Calculations with PBEsol in VASP are used to identify which of 15 crystals of two elements reaches a refractive index of 1.56, within 0.05, by taking the candidates one at a time. Before the search begins, it helps to recall the minimum direct gap of each candidate, which earlier calculations have already provided. These values are given in the following table.

\begin{tabular}{lrr}
\hline
candidate & structure & minimum direct gap (eV) \\
\hline
PbF3 & Fm-3m & 2.294 \\
TiO2 & P3\_221 & 3.471 \\
SiO2 & Ama2 & 5.668 \\
GaN & zinc blende & 1.721 \\
HfO2 & fluorite & 3.747 \\
MgSe & zinc blende & 2.523 \\
Ge3C5 & P-43m & 1.608 \\
RbO & Immm & 1.922 \\
NaBr & CsCl type & 3.543 \\
RbN3 & R-3m & 4.429 \\
B6P & R-3m & 2.422 \\
HfO2 & Pnma & 3.248 \\
BaF2 & P-62m & 6.350 \\
CsI & CsCl type & 3.903 \\
SiO2 & P6\_222 & 5.718 \\
\hline
\end{tabular}

In earlier results for crystals of two elements, a larger minimum direct gap has mostly been accompanied by a lower refractive index. We use this trend to decide which of the candidates to examine.

Our first calculation is for HfO2 (Pnma), and it returns a refractive index of 2.39. Because the last value is too high, the next candidate should have a larger minimum direct gap. SiO2 (P6_222), at 5.718 eV, is chosen and yields 1.54. This crystal is therefore the one the search was looking for.